**Screening films that contain germanium for a given electron affinity**

The aim is to find which of 16 films that contain germanium has an electron affinity of 5.42 eV, within 0.10 eV. The electron affinity is calculated for one candidate at a time, with PBE in the unnamed plane-wave code. The mean nearest-neighbour distance of each candidate is known from earlier calculations. The following table lists these values.

| candidate | crystal structure | film | mean nearest-neighbour distance (Å) |
|---|---|---|---|
| HfGeO4(001) | I4_1/a | 10.6 Å | 1.850 |
| GePb4C3(11-20) | P3m1 | 7.9 Å | 2.327 |
| Zn3GeO4(11-20) | R3m | 6.8 Å | 1.909 |
| Ge2Sb2Te5(010) | Cm | 12.2 Å | 2.798 |
| GeSnO4(001) | P2_1/c | 10.3 Å | 1.883 |
| Si3GeSn2C4(11-20) | P3m1 | 6.9 Å | 1.985 |
| TiGe(0001) | P6_3/mmc | 7.6 Å | 2.518 |
| Mg4SiGe(101) | P4/mmm | 10.9 Å | 2.724 |
| MgGeO3(001) | C2/m | 22.9 Å | 1.815 |
| Si2GeC(110) | Pmc2_1 | 9.0 Å | 1.990 |
| Ge3N4(0001) | P6_3/m | 7.8 Å | 1.813 |
| SiGe6C(11-20) | P3m1 | 7.7 Å | 2.256 |
| SiGeSnN4(010) | P2_1/m | 7.9 Å | 1.789 |
| GeSn4C3(11-20) | R3m | 3.8 Å | 2.162 |
| NaGe2N3(110) | Cmc2_1 | 10.1 Å | 1.913 |
| Sr3Ge2PbCl12(11-20) | – | 8 Å, Ge at the surface | 2.860 |

Earlier results for films that contain germanium point to a relation between mean nearest-neighbour distance and electron affinity. A larger mean nearest-neighbour distance mostly comes with a smaller electron affinity. The search is guided by this relation.

The first candidate is GePb4C3(11-20). Its electron affinity comes out as 4.25 eV.

A result that is too low calls for a smaller mean nearest-neighbour distance. The candidate MgGeO3(001) has 1.815 Å. It yields 4.81 eV.

Being below the target, this calls for a candidate with a smaller mean nearest-neighbour distance. SiGeSnN4(010), at 1.789 Å, gives 5.49 eV.

This value is within the tolerance. The search thus ends after three runs with this crystal.